**Finding the biaxial strain in the (110) plane that gives PbF2 (fluorite) the wanted in-plane stress**

The question here is what biaxial strain in the (110) plane brings the in-plane stress of PbF2 (fluorite) to 0.8 GPa, to within 0.2 GPa. Calculations with PBEsol in Quantum ESPRESSO answer it. The settings we could run are -1.6, -0.8, +0.8 and +1.6 %. Nothing in between was computed.

At +1.6 % the result is 1.6 GPa. The value so far is too high. Since more stretching needs more tensile stress, the next run goes to −0.8 %, which gives −0.8 GPa. A linear estimate gives about +0.80 %. The closest available setting is +0.8 %, with 0.8 GPa. Good enough. The search ends here, after three runs in total.

A summary of each run follows, listed in the order it was done.

| strain (%) | in-plane stress (GPa) |
|---|---|
| 1.6 | 1.6 |
| −0.8 | −0.8 |
| 0.8 | 0.8 |